# Finding the biaxial strain in the (001) plane at which B2PN (Cm) reaches a chosen mean nearest-neighbour distance

Using MACE with MACE-MPA-0, several runs were made to find the biaxial strain in the (001) plane at which B2PN (Cm) has a mean nearest-neighbour distance of 1.718 Å, allowing a difference of 0.001 Å. Only a fixed set of settings is available for the runs, namely -1.5, -0.75, 0, +0.75 and +1.5 %.

The search starts at 0 %, where the result is 1.708 Å. Because stretching a crystal usually moves its atoms apart, and the value at this point is too low, it makes sense to move to +0.75 %. This run gave 1.713 Å. Following a straight line through the last two points, the target should be reached at about +1.50 %. At +1.5 %, the closest setting available, the result is 1.718 Å. This result is close enough to the target of 1.718 Å, and the search stops after three runs.